I am looking for a crystal among 10 crystals of space group I-4 whose maximum zone-centre phonon frequency without LO shift is 328 cm⁻¹, within 20 cm⁻¹. Each candidate is calculated in turn with PBE in the unnamed code.

The following table shows the bulk modulus of the candidates, as obtained in earlier calculations.

| candidate | bulk modulus (GPa) |
|---|---|
| Li2CdSiTe4 | 25.36 |
| Ga2HgSe4 | 31.18 |
| ZnAl2Se4 | 38.22 |
| Mg2SiSnN4 | 143.57 |
| Ga2HgS4 | 36.66 |
| AlGaAg2S4 | 62.14 |
| GeSn5N8 | 89.42 |
| ZnHgSiSe4 | 31.35 |
| AlCuSiSe4 | 40.76 |
| Li2CdSiSe4 | 32.93 |

For crystals of space group I-4, those whose bulk modulus is higher have mostly had a maximum zone-centre phonon frequency without LO shift that is higher as well, according to earlier results. That guides which candidate comes next.

Starting with Li2CdSiSe4, the maximum zone-centre phonon frequency without LO shift is 394 cm⁻¹. That is too high, so the next candidate should have a lower bulk modulus: Li2CdSiTe4, with 25.36 GPa. It gives 341 cm⁻¹. The search is complete after two runs, since this crystal is the one that was looked for.